Using Quantum ESPRESSO with PBEsol, candidates among 15 films with (11-20) faces are calculated one by one until one has a density of states near the Fermi level of 0.607 states/eV per atom, within 0.060 states/eV per atom. From previous calculations, the mean nearest-neighbour distance of each candidate is listed below.

```
candidate          crystal structure    film  mean nearest-neighbour distance (Å)
PdRuSi4(11-20)                  R-3m   4.0 Å                               2.3975
Zr3HfN4(11-20)                 P-6m2   6.3 Å                               2.1341
Sc4CdPb(11-20)                 P-6m2  10.0 Å                               2.9536
WMo6(11-20)                      R-3  17.6 Å                               2.6398
Nb2CoCuSn2(11-20)               P3m1   4.3 Å                               2.5825
NbSiC2(11-20)                    R3m   4.8 Å                               1.8852
Ni(11-20)                        hcp   7.3 Å                               2.3571
HfTiCN(11-20)                    R3m   9.4 Å                               2.0867
MoN(11-20)                   WC type   4.3 Å                               2.0708
In2AsP(11-20)                   R-3m   5.9 Å                               2.7062
HfTiN2(11-20)                  P-6m2   6.1 Å                               2.0312
LaY(11-20)                   WC type   5.4 Å                               3.4136
TiB2(11-20)                   P6/mmm  10.6 Å                               1.9291
Al3Co(11-20)                    R-3m   8.4 Å                               2.4638
Ta2GaC(11-20)               P6_3/mmc   4.6 Å                               2.2487
```

Among films with (11-20) faces, a larger mean nearest-neighbour distance mostly goes with a higher density of states near the Fermi level, according to earlier results. The choice follows this.

Starting with MoN(11-20), the density of states near the Fermi level comes out at 0.719 states/eV per atom.

Since the value is too high, a crystal with a smaller mean nearest-neighbour distance is chosen next. This is HfTiN2(11-20), with 2.0312 Å, and it gives 0.662 states/eV per atom.

Close enough to 0.607 states/eV per atom, so this crystal is the answer. Stopped after two runs.